## Biaxial strain in the (001) plane required for a target band gap in GaIn3P4 (Amm2)

At which biaxial strain in the (001) plane does the band gap of GaIn3P4 (Amm2) come to 1.30 eV, within 0.01 eV? Calculations with GLLB-SC in GPAW are used to answer this. The crystal structures were relaxed with r2SCAN before these calculations. Only the following settings can be computed: 0, +0.75, +1.5 and +2.25 %.

At +2.25 %, the first calculation gives 1.06 eV.

Starting from an extreme setting gave a value that is too low. That leaves settings on one side only, and the next run, with +1.5 %, gives 1.16 eV.

The linear estimate from the last two runs is about +0.45 %. The closest setting that can be run is +0.75 %, and it gives 1.27 eV.

Since the last step fell short of the target, the next setting is 0 %. The result is 1.30 eV.

This is within the tolerance, and the search ends here.